Selecting among crystals that contain tin by band gap

To find which of 10 crystals that contain tin reaches a band gap of 0.89 eV within 0.08 eV, the candidates are calculated one after another with VASP at the LDA level.

The volume per atom of each candidate is known from earlier calculations and is listed in the following table.

```
candidate             volume per atom (Å³)
CoAg5Sn2 (Pmm2)                      16.56
Mg2Sn (antifluorite)                 24.70
HfSnO4 (Pm)                          10.90
ZnSnO2 (P-4m2)                       14.35
ZrSnO4 (Cmmm)                        12.27
Ni2AuSn (F-43m)                      14.20
Hf2GeSnO8 (Immm)                     11.35
HfGe3Sn4N8 (Pm)                      14.11
ZnCd3Pt3Sn (Pmm2)                    16.86
SnH5CI2BrN2 (Pm)                     18.49
```

Among crystals that contain tin, earlier results indicate that a larger volume per atom mostly goes together with a smaller band gap, which served as a guide in selecting the next candidate.

Calculated first, ZnCd3Pt3Sn has a band gap of 0.00 eV.

Too low a result leads next to ZrSnO4, whose volume per atom of 12.27 Å³ is smaller, and the calculation gives 2.22 eV.

Joining the last two results by a straight line suggests a volume per atom near 15.02 Å³. The nearest remaining candidate is ZnSnO2, with 14.35 Å³, for which the result is 0.00 eV.

Drawing a straight line through the two most recent results places the target at a volume per atom of roughly 13.52 Å³, which leads to HfGe3Sn4N8 (14.11 Å³) and a result of 0.90 eV.

This crystal is therefore the one that was sought, and the search ended there.